### Adjustment of pressure to obtain a given mean nearest-neighbour distance in ZrTiIr4 (F-43m)

Calculations with PBEsol in VASP are used to identify the pressure that brings the mean nearest-neighbour distance of ZrTiIr4 (F-43m) to 2.661 Å, within 0.003 Å. For this purpose, computations are limited to the values 0, 5, 10, 15 and 20 GPa.

An initial calculation at 0 GPa yields 2.718 Å. The result so far is too high. The relation that pressure usually brings the atoms closer together determines the side on which the search continues, and the calculation at 10 GPa yields 2.688 Å. According to a linear estimate from the last two runs, the target lies at about 19.0 GPa. The calculation is carried out at 20 GPa, the nearest available setting, and produces 2.661 Å. This value lies within the tolerance, and the search concludes.